Which of 10 crystals that contain arsenic has a Debye temperature of 298.59 K, within 8.00 K? The Debye temperature was calculated with r2SCAN in the unnamed plane-wave code, one candidate at a time. The candidates are listed below together with their mean atomic mass, which was already available.

| candidate | structure | mean atomic mass (u) |
|---|---|---|
| AlGaBAs3 | P3m1 | 55 |
| CdGeAs2 | I-42d | 84 |
| AlGa3Bi3As | Pmm2 | 117 |
| Al4SbAsP2 | Cm | 46 |
| Ga3BiAs2 | I-4m2 | 95 |
| Al2In2As3P | Pm | 67 |
| Ge3As4 | P-43m | 74 |
| GaInAs2 | P-4m2 | 84 |
| In6Sb3AsP2 | Pmm2 | 99 |
| Ga2In2AsP3 | Cmm2 | 67 |

The choice is guided by earlier results for crystals that contain arsenic. In these, crystals with a higher mean atomic mass mostly have a lower Debye temperature.

First in line is Ga2In2AsP3. Its Debye temperature is 342.09 K. Above the target, so the search turns to a higher mean atomic mass. For GaInAs2, with a mean atomic mass of 84 u, the result is 289.88 K. The result lies below the target. We therefore moved to a lower mean atomic mass and tried Ge3As4 (74 u), which gives 300.37 K. This crystal is the one we were looking for, so the search stops here.